This search varies the biaxial strain in the (0001) plane for In5As2P3 (R3m). The target is a mean nearest-neighbour distance of 2.6193 Å, give or take 0.0020 Å. The calculations use PET-OMat-S in UPET. The runs are limited to -2.4, -1.2, 0, +1.2 and +2.4 %.

The first run, at 0 %, gives 2.5993 Å. The current value is too low. The next setting follows from physics, because stretching a crystal usually moves its atoms apart. We choose +2.4 %. It yields 2.6179 Å. The result lies within the tolerance. No further runs are needed.